## Finding the biaxial strain in its plane at which NbReS4 (single layer) reaches a target effective hole mass

At which biaxial strain in its plane does the effective hole mass of NbReS4 (single layer) reach 1.78 mₑ, within 0.04 mₑ? We answer this with r2SCAN calculations in GPAW. We did not relax the structures again. They had been relaxed with PBE before. The available settings are 0, +0.8, +1.6 and +2.4 %. Runs at any other setting are not possible.

The first setting is 0 %. It gives 2.07 mₑ. The first setting lies at the end of the range. Its value is too high. So the search continues on the one side that is left, with +0.8 %. This gives 1.76 mₑ. This is close enough to 1.78 mₑ. The search ends after two runs.